The search covers 12 crystals of space group R3m that contain oxygen. The goal is a density of 6.95 g/cm³, within 0.10 g/cm³. Each candidate is calculated in turn with PBEsol in VASP.

The mean atomic mass of each candidate is listed below. These values are already known.

| candidate | mean atomic mass (u) |
|---|---|
| ZrTiSnPbO6 | 56.10 |
| GaFeP2O6 | 28.35 |
| AlAgO2 | 41.71 |
| CrAgO2 | 47.97 |
| CsIO3 | 61.56 |
| Mg3AlGaO6 | 24.15 |
| HfGeO3 | 59.82 |
| ZnAlGa3CdO8 | 38.71 |
| LiGaO2 | 27.17 |
| Si3SnO8 | 27.58 |
| Cr3PO7 | 27.18 |
| HfPbO3 | 86.74 |

Earlier results on crystals of space group R3m that contain oxygen give a trend. Where the mean atomic mass is higher, the density is mostly higher. The choice of candidate follows it.

1. The first candidate is AlAgO2. Its density comes out at 5.62 g/cm³.
2. Since this falls short of the target, the search moves to a higher mean atomic mass. ZrTiSnPbO6 has 56.10 u and gives 6.99 g/cm³.

This crystal matches the target. The search ends after two runs.